# Setting the strain along [010] under uniaxial stress to match a wanted volume per atom for Si2Ge (Cm)

The question here is at which strain along [010] under uniaxial stress the volume per atom of Si2Ge (Cm) reaches 24.32 Å³, within 0.01 Å³. We answer it with GFN1-xTB calculations in tblite. Calculations are possible at -0.8, 0, +0.8 and +1.6 %, and at no other settings.

At 0 %, the first calculation comes out at 24.42 Å³. The result so far is too high. Since stretching a crystal usually gives it more volume, the next run moves to -0.8 %, which gives 24.32 Å³. Since the value is within the tolerance, the workflow stops at this point.